My aim was a crystal with a Young's modulus of 106.00 GPa, within 8.00 GPa, chosen from 12 crystals that contain manganese. I calculated each candidate's Young's modulus in turn with PET-OMat-S in UPET 0.3.1.

Before choosing, it helps to look at the volume per atom of the candidates, which earlier calculations have already supplied. The table below gathers them.

| candidate | structure | volume per atom (Å³) |
|---|---|---|
| Mn3InC | Pm-3m | 12.028 |
| Mn3Ni3Sn2 | P4mm | 13.825 |
| MnCo2Ge | Heusler | 11.793 |
| Nb2MnGe | Ama2 | 15.504 |
| Mn2Fe2CoNi | P4mm | 11.672 |
| Mn3CoB4 | Pm | 8.207 |
| Na2MgMn3O8 | R-3m | 11.405 |
| ScMnS2 | P4/mmm | 17.360 |
| MnFeNi9Pt | P3m1 | 11.509 |
| MnCuTeSe | R3m | 20.016 |
| MnFe3Co4B4 | Amm2 | 8.817 |
| MnFeNi4Pt2 | Pmm2 | 12.537 |

Earlier results for crystals that contain manganese show that those with a larger volume per atom mostly have a lower Young's modulus, and I used this to guide my choice. The search opens with Na2MgMn3O8, whose Young's modulus turns out to be 124.80 GPa. Since the value is too high, I chose Mn3InC, with a volume per atom of 12.028 Å³, which is larger. The result is 149.95 GPa. The result for Mn3InC moved away from the target, against the rule of thumb, so the volume per atom is not all that counts. I carried on with the search. Since the value is too high, I chose Mn3Ni3Sn2, with a volume per atom of 13.825 Å³, which is larger. The result is 149.49 GPa. The value is too high, so the next candidate has a larger volume per atom: Nb2MnGe, at 15.504 Å³, giving 195.17 GPa. With Nb2MnGe, the value went the wrong way despite the rule of thumb. Clearly the volume per atom is not the whole story, and the search continues. Since the value is too high, I chose MnCuTeSe, with a volume per atom of 20.016 Å³, which is larger. The result is 66.25 GPa. A linear estimate points to a volume per atom of roughly 18.625 Å³. Among the remaining crystals, ScMnS2 is closest at 17.360 Å³, and its result is 111.22 GPa. This crystal fits the target of 106.00 GPa, and I stopped there after six runs.